Target: a strain normal to the plane of 2.7 % for Na2HgI4 (I-4), within 0.4 %. I vary the biaxial strain in the (001) plane and calculate with PBEsol, using VASP. I have no settings other than -2, -1, +1 and +2 % to work with.

At -2 % the result is 4.0 %.

So far the result is too high. I know that a crystal that is stretched in a plane usually gets thinner across it. That points to +1 %, and there I got -2.0 %.

From a straight line through the last two runs: about -1.4 %. Next run at -1 %, the closest I can use. Result: 2.0 %.

Neither -2 % nor -1 % is within the tolerance, although the target falls between their results. Closest: -1 %, giving 2.0 %. Linear interpolation puts 2.7 % at about -1.4 %.